## Biaxial strain in the (0001) plane required for a target volume per atom in GaAs (wurtzite)

This memo describes a search for the biaxial strain in the (0001) plane at which GaAs (wurtzite) has a volume per atom of 24.8 Å³, within 0.1 Å³. Each run is a calculation with PBE in GPAW. Only the settings -3, -1.5, 0, +1.5 and +3 % can be used for the calculations.

A first run at 0 % gives 24.0 Å³. The value so far is too low. Since stretching a crystal usually gives it more volume, the next run moves to +1.5 %, which gives 24.6 Å³.

The last step went the right way but not far enough, so the next run is at +3 %, further on. It gives 25.2 Å³. The target of 24.8 Å³ falls between the results of neighbouring settings +1.5 % and +3 %. Neither of these is within the tolerance, and there is no setting in between, so the search stops here. The closer of the two is +1.5 %, with 24.6 Å³. On a straight line between the two results, 24.8 Å³ would be reached at about +2.0 %.